The aim is to find, among 13 crystals that contain beryllium, a crystal whose volume per atom is 22.3 Å³ within 0.7 Å³. We use PBEsol in VASP and calculate one candidate at a time. For guidance, the table below gives the known mean atomic mass of each candidate.

| candidate | mean atomic mass (u) |
|---|---|
| Be2Ru (P6_3/mmc) | 39.7 |
| BeSe4S (I-4) | 59.5 |
| ScBe5 (P6/mmm) | 15.0 |
| Be4TeS3 (P-43m) | 32.5 |
| Be4Se3S (P-43m) | 38.1 |
| BeCd2Se3 (P3m1) | 78.5 |
| BeTe (NiAs type) | 68.3 |
| BeHgS2 (R3m) | 68.4 |
| BeAg2PbSe4 (I-4) | 93.5 |
| ZnBeHg2 (P2_1) | 118.9 |
| ZnBeTeSe (I-4m2) | 70.2 |
| BeSn2Pb2Te5 (P4mm) | 129.9 |
| Be2Cd4Te5Se (Pmm2) | 98.7 |

Earlier results for crystals that contain beryllium show that those with a higher mean atomic mass mostly have a larger volume per atom. This guides the choice of candidates.

Our first choice is BeSn2Pb2Te5, with a result of 29.1 Å³.

We need a lower value, so we choose BeAg2PbSe4 with its lower mean atomic mass of 93.5 u. It gives 24.5 Å³.

A straight line through the last two points reaches the target at a mean atomic mass near 76.1 u. The best match left is BeCd2Se3, with a mean atomic mass of 78.5 u, which gives 24.3 Å³.

This is too high, so we go to a crystal with a lower mean atomic mass: BeTe, whose mean atomic mass is 68.3 u. It gives 18.8 Å³.

A linear estimate from the last two results places the target near a mean atomic mass of 74.8 u. The closest remaining candidate is ZnBeTeSe, with 70.2 u. It gives 22.2 Å³.

So this is the crystal that matches the target of 22.3 Å³, and the search ends.